The question here is which of 8 crystals that contain tungsten has an effective electron mass of 0.441 mₑ to within 0.010 mₑ. We calculate the effective electron mass candidate by candidate with PBEsol, using CP2K 2026.2. Structural relaxation was carried out separately, with rev-vdW-DF2, ahead of these calculations.

Earlier calculations give the minimum direct gap for every candidate, as summarised in the following table.

| candidate | structure | minimum direct gap (eV) |
|---|---|---|
| NbReW2S8 | Pmm2 | 1.3 |
| W2Te3Se | C2/m | 0.9 |
| WMoO4 | P-6m2 | 1.3 |
| WMoO6 | Pmc2_1 | 2.3 |
| WMo3O12 | Pm | 2.2 |
| WMo3Te5S3 | Pm | 0.9 |
| VReW2S8 | Imm2 | 1.1 |
| WMoTe4 | P-6m2 | 0.9 |

In earlier results for crystals that contain tungsten, candidates with a larger minimum direct gap mostly also had a larger effective electron mass, so we let the minimum direct gap steer the search.

First in line is WMoO6. Its effective electron mass is 0.775 mₑ.

To bring the result down, we pick a crystal with a smaller minimum direct gap, namely VReW2S8 (1.1 eV), and obtain 0.708 mₑ.

The result exceeds the target, which points to a smaller minimum direct gap. We therefore take W2Te3Se (0.9 eV) and obtain 0.437 mₑ.

That result lies within the tolerance, which makes this crystal the one sought. The search took three runs in total.